The task is to find the biaxial strain in the (100) plane at which the volume per atom of GaIn4As3P2 (Imm2) reaches 27.648 Å³, to within 0.050 Å³. Calculations with MACE-MPA-0 in MACE 0.3.16 are used to answer it. Only the settings 0, +1, +2 and +3 % are available for calculation.

The initial run was made at 0 % and gave 27.289 Å³. The value so far is too low. Since stretching a crystal usually gives it more volume, the next setting is +2 %, on the side this indicates. It gives 27.970 Å³. A straight line through the last two runs reaches the target at about +1.1 %. The nearest available setting is +1 %, which gives 27.623 Å³. This meets the target of 27.648 Å³ within tolerance. The search is complete after three runs.